The question addressed here is which of 12 crystals that contain hydrogen reaches a volume per atom of 31.1 Å³, with a tolerance of 0.8 Å³. It is answered by calculating the volume per atom with WC in SIESTA, candidate by candidate.

The following table lists the candidates together with their mean atomic mass, which is already known.

| candidate | structure | mean atomic mass (u) |
|---|---|---|
| CaHCl | P6_3/mmc | 25.51 |
| MgH2 | Pa-3 | 8.77 |
| TiH | P4_2/mmc | 24.44 |
| AlHO2 | Pmn2_1 | 15.00 |
| MgH2 | Pbcn | 8.77 |
| NaZnH3 | cubic perovskite | 18.28 |
| CsH | rock salt | 66.96 |
| K2HBrO | P2_1/m | 35.02 |
| Li4AsH | I4_1/a | 17.28 |
| Ba2H3NO6 | P-62m | 32.31 |
| LiNb2HO6 | R3 | 28.98 |
| CsRbH2 | P4/mmm | 55.10 |

Among crystals that contain hydrogen, earlier results indicate that a higher mean atomic mass mostly goes with a larger volume per atom. The choice of candidates follows this trend. The search begins with CaHCl, for which the calculated volume per atom is 16.5 Å³. This lies below the target. With its higher mean atomic mass of 55.10 u, CsRbH2 is calculated next and gives 28.8 Å³. A linear estimate from the two most recent results places the target near a mean atomic mass of 60.63 u. The closest remaining candidate is CsH (66.96 u), which yields 30.7 Å³. This is close enough to the target of 31.1 Å³, and the search concludes with this crystal after three runs.